Let us ask at what strain along [100] under uniaxial stress the minimum direct gap of SrHfO3 (I4/mcm) equals 3.990 eV, allowing a tolerance of 0.007 eV. The answer comes from calculations with PBE, made in CP2K. Only a discrete set of settings can be examined here, namely 0, +0.75, +1.5 and +2.25 %.

The first run, at 0 %, gives 4.090 eV. A value that is too high at the very edge of the range leaves only one side to search. Of the settings on that side, +1.5 % comes next. It gives 3.991 eV. This lies within the tolerance of the target, so the search ends after two runs.